## Finding the biaxial strain in the (10-10) plane that gives Ti3Nb2N5 (R-3m) the wanted mean nearest-neighbour distance

This part looks for the biaxial strain in the (10-10) plane that gives Ti3Nb2N5 (R-3m) a mean nearest-neighbour distance of 2.118 Å, within 0.002 Å. All runs use PBE in VASP 6.6.1. The workflow supports runs at -3.6, -2.4, -1.2 and 0 % and at no other settings.

The first run, at 0 %, gives 2.149 Å. The value so far is too high. Since stretching a crystal usually moves its atoms apart, the next setting to try is −1.2 %, which gave 2.134 Å.

The linear estimate from the last two runs is about −2.5 %. The nearest setting we can use is −2.4 %, and it gives 2.119 Å. That is within the tolerance, so the search stops here.